### The strain along [110] under uniaxial stress at which NiCu2Ag (I-4m2) reaches the wanted uniaxial stress

The aim was a uniaxial stress of -4.10 GPa for NiCu2Ag (I-4m2), within 0.40 GPa, by adjusting the strain along [110] under uniaxial stress. All runs were PET-MAD-S 1.6 calculations in UPET 0.3.1. Bear in mind that the only settings available for runs are -2.4, -1.2, +1.2 and +2.4 %.

At -1.2 %, the starting point, the result was -1.88 GPa.

So far the value had come out too high. As more stretching needs more tensile stress, the sensible next step was -2.4 %, and that run gave -4.08 GPa.

That falls within the tolerance, so no further runs were needed.